**Strain along the line at right angles to a shortest lattice vector under uniaxial stress needed to reach a target work function for ReMoS4 (single layer)**

Goal: find the strain along the line at right angles to a shortest lattice vector under uniaxial stress at which ReMoS4 (single layer) has a work function of 4.631 eV within 0.004 eV, using r2SCAN calculations in GPAW. Structures used here were relaxed beforehand with PBEsol. Runs are possible only at -0.8, 0, +0.8 and +1.6 %.

Starting at 0 % yields 4.597 eV. With the value below target and no direction yet known, a run at +0.8 % follows and yields 4.631 eV. This falls within the tolerance, so the search for 4.631 eV ends with two runs.